### Screening crystals that contain germanium for a given Young's modulus

Among 10 crystals that contain germanium, which reaches a Young's modulus of 164 GPa to within 10 GPa? Calculations with the unnamed code at the PBEsol level, one crystal at a time, decide it. The table lists the volume per atom of each candidate, taken from earlier calculations.

```
candidate             volume per atom (Å³)
ZrTiGe (Cmcm)                        17.86
LaPt2SiGe (Pmm2)                     18.46
Ni4Si3Ge (Pm)                        12.13
Si3Ge4SnC8 (Fmm2)                    11.71
Sr2HfGeO6 (Fm-3m)                    12.26
Na2GeO2 (P2_12_12_1)                 14.76
Ge2SiN4 (Cc)                         10.72
MoSiGe (I4mm)                        14.04
ZrTaV2Ge2 (P4mm)                     15.62
Al4GeSb2Se (I-42m)                   26.38
```

The choice is guided by earlier results for crystals that contain germanium: where the volume per atom is larger, the Young's modulus is mostly lower.

For Al4GeSb2Se, the first candidate, the result is 75 GPa. Below the target, hence LaPt2SiGe next, whose volume per atom of 18.46 Å³ is smaller. Result: 122 GPa. The last two results, joined by a straight line, suggest a volume per atom of roughly 11.38 Å³. The remaining candidate nearest to it, Si3Ge4SnC8 at 11.71 Å³, yields 358 GPa. From a straight line through the last two points, the volume per atom should be near 17.26 Å³. We choose ZrTiGe, with 17.86 Å³, and obtain 171 GPa. That is within tolerance. This crystal is the one looked for, and the search ends.